Which shear strain between [1-100] and [11-20] gives MoSe2 (P6_3/mmc) a mean nearest-neighbour distance of 2.5103 Å? A deviation of up to 0.0010 Å is accepted. The mean nearest-neighbour distance is calculated with PBE+D3(BJ) in GPAW. The available settings are 0, +2.25, +4.5 and +6.75 %. No others can be computed.

The first run, at +2.25 %, gives 2.5177 Å.

This is too high. With a single run the direction is unknown, so we test +4.5 % and get 2.5099 Å.

This meets the target, 2.5103 Å, within the tolerance. The search took two runs.

The exact value 2.5103 Å would fall at roughly +4.38 %, by interpolation between runs.